**Screening crystals that contain aluminium for a target estimated Vickers hardness**

Which of 10 crystals that contain aluminium has an estimated Vickers hardness of 5.7 GPa, within 0.1 GPa? The estimated Vickers hardness is calculated for one candidate at a time with PET-OMat-S in UPET. For each candidate, the bulk modulus has already been calculated. These values are as follows.

```
candidate	structure	bulk modulus (GPa)
Al3Ga3AsP5	P1	75.70
Al2Ga6In4Sb9As3	Cm	44.84
AlIn7Sb2P6	Pm	51.82
Al3SbAs2	Imm2	60.25
Al2AsP	Cm	73.89
AlGa2AsN2	Imm2	112.57
Al4GaAsP4	Cm	77.87
Al5Sb2As2P	R3m	59.72
Al3GaIn2Sb2As4	Cm	52.89
Al3Ga2As3P2	Cm	69.26
```

Among crystals that contain aluminium, a higher bulk modulus has in earlier results mostly gone together with a higher estimated Vickers hardness. The search makes use of this tendency.

The first result, for AlIn7Sb2P6, is 4.1 GPa. Being too low, the last result points to a higher bulk modulus. Al2AsP, with 73.89 GPa, is calculated next and gives 6.4 GPa. The straight line through the two most recent results reaches the target near a bulk modulus of 67.17 GPa. Al3Ga2As3P2, with 69.26 GPa, is the closest candidate left. Its result is 6.3 GPa. The value lies above the target. Moving to a lower bulk modulus, the next choice is Al3SbAs2 (bulk modulus: 60.25 GPa), with the result 5.4 GPa. The search ends without a match. Based on the results so far and the rule guiding the search, the wanted crystal should have a bulk modulus between 60.25 GPa and 69.26 GPa, yet none of the untried candidates falls in that range. The closest result was that of Al3SbAs2, at 5.4 GPa.